The volume per atom of AlGaInN3 (Cm) is to be brought to 12.239 Å³, within 0.030 Å³, by choosing the biaxial strain in the (001) plane. The calculations use UPET with PET-OMat-S+D3(BJ). Calculations can be done at -1.5, 0, +1.5 and +3 % and at no other setting.

At +3 %, the first run gives 12.897 Å³. It is known that stretching a crystal usually gives it more volume. With the current value too high, the search continues at 0 %, which yields 12.469 Å³. A straight line through the two latest results crosses the target near −1.6 %. The closest available setting is −1.5 %, and it yields 12.242 Å³. With this value the target of 12.239 Å³ is met, and no further run is needed.